We search 11 elemental crystals for one with a bulk modulus of 88.6 GPa to within 10.0 GPa. Candidates are calculated one after another using TPSS in VASP. For each candidate, the volume per atom from earlier calculations is given in the table below.

| candidate | volume per atom (Å³) |
|---|---|
| Sb (Pm-3m) | 29.6 |
| Bi (Pm-3m) | 34.5 |
| Nb (bcc) | 17.9 |
| Al (fcc) | 16.1 |
| Pd (fcc) | 14.9 |
| Pt (fcc) | 15.3 |
| Rh (fcc) | 13.8 |
| W (bcc) | 16.0 |
| Ge (Pm-3m) | 18.4 |
| Ir (fcc) | 14.3 |
| Ta (bcc) | 17.9 |

The choice of the next candidate follows a tendency seen in earlier results for elemental crystals, where a larger volume per atom mostly goes with a lower bulk modulus. For Pd, the first candidate, the bulk modulus comes out as 191.8 GPa. Because this is too high, the search moves to Ge, a crystal with a larger volume per atom of 18.4 Å³. Its result is 87.3 GPa. This value agrees with the target of 88.6 GPa within the tolerance, so this crystal is the one looked for.